**Tuning the band gap of Si (diamond) by thickness of a hydrogen-capped film with (111) faces**

For Si (diamond), the thickness of a hydrogen-capped film with (111) faces is sought that gives a band gap of 0.986 eV, with a tolerance of 0.030 eV. All runs use PBE in ABINIT. The available settings are limited to 6.3, 9.5, 12.6 and 15.8 Å, and each run uses one of these.

The first run is made at 15.8 Å and gives 0.917 eV.

Since the result at the extreme setting was already too low, the search continues on the one remaining side with 12.6 Å, which gives 1.002 eV.

The value is within the tolerance, which ends the search after two runs.